Matching a set lattice parameter a for LiCoSeO (R3m) by varying the pressure

The aim is to find the pressure at which the lattice parameter a of LiCoSeO (R3m) reaches 3.1057 Å, to within 0.0030 Å. This is determined from calculations with PBEsol in Quantum ESPRESSO. Results can only be obtained for 0, 1.5, 3, 4.5 and 6 GPa.

Starting at 0 GPa, the result is 3.1435 Å.

At this stage the result is too high. It is known that pressure usually shortens the lattice parameters, so the search moved to 3 GPa, which gave 3.1165 Å.

The last two runs, joined by a straight line, reach the target at approximately 4.2 GPa. The next run is therefore at 4.5 GPa, which gives 3.1046 Å.

This lies within the tolerance, so the search ends here.